Question: which of 12 crystals of four elements reaches a longitudinal speed of sound of 3.57 km/s, within 0.10 km/s? Candidates are taken one by one and calculated with PET-MAD-S 1.6 in UPET 0.3.1.

For each candidate, the volume per atom is already available from earlier work. The table lists them.

| candidate | volume per atom (Å³) |
|---|---|
| Y6Tl2SiC (Fm-3m) | 26.833 |
| TiNbGeC (R3m) | 13.865 |
| Mg3Hg3Te4Se2 (P3m1) | 32.178 |
| AlGaSbAs (Cm) | 25.911 |
| MgZnCd2S4 (P3m1) | 23.198 |
| Ba4CdSnAs4 (Cm) | 33.402 |
| ZrHf5C3N3 (Cm) | 12.158 |
| Ta2NbWSe8 (P2/m) | 22.147 |
| Sr2Au3PdGe4 (C222) | 20.949 |
| Ca2InAgSe4 (I-42m) | 31.614 |
| Cd5Te2SeS2 (R3m) | 29.779 |
| VW2MoSi8 (P2/m) | 13.092 |

For crystals of four elements, earlier results suggest that volume per atom and longitudinal speed of sound move in opposite directions: a larger volume per atom usually means a lower longitudinal speed of sound. This is how the candidates are chosen.

For AlGaSbAs, the first candidate, the result is 4.69 km/s. Above the target. Next is Mg3Hg3Te4Se2, with a volume per atom of 32.178 Å³, which is larger. The calculation gives 3.20 km/s. A linear estimate through the last two points gives a volume per atom of about 30.622 Å³. The remaining crystal closest to that is Cd5Te2SeS2, at 29.779 Å³. It comes out at 3.54 km/s. So this crystal meets the target 3.57 km/s, and no further candidates need to be checked.